The question is at which strain along [11-20] under uniaxial stress the volume per atom of InTe (P6_3/mmc) reaches 33.58 Å³, within 0.02 Å³. I answered it with LDA calculations in SIESTA 5.4.2. The calculations can only be done at -0.8, 0, +0.8 and +1.6 %. Any answer has to come from that set.

I started at 0 % and got 33.72 Å³.

The current value is too high, and stretching a crystal usually gives it more volume. That makes −0.8 % the sensible next step. It gave 33.59 Å³. That sits within the tolerance of the target, so no further runs are needed. Total: two runs.